The question here is at which biaxial strain in the (001) plane the volume per atom of Ga2AsCl (Pmn2_1) reaches 27.26 Å³, within 0.06 Å³. Calculations with PET-MAD-S 1.6 in UPET answer it. Since the calculations can only be done at -2, -1, 0, +1 and +2 %, the question really comes down to which of these settings gets closest.

I started at 0 %, which gives 26.68 Å³. The current result is too low, and stretching a crystal usually gives it more volume. Putting those two together, the next setting to try was +2 %. It gave 27.24 Å³. That is within the tolerance, so the search stops here.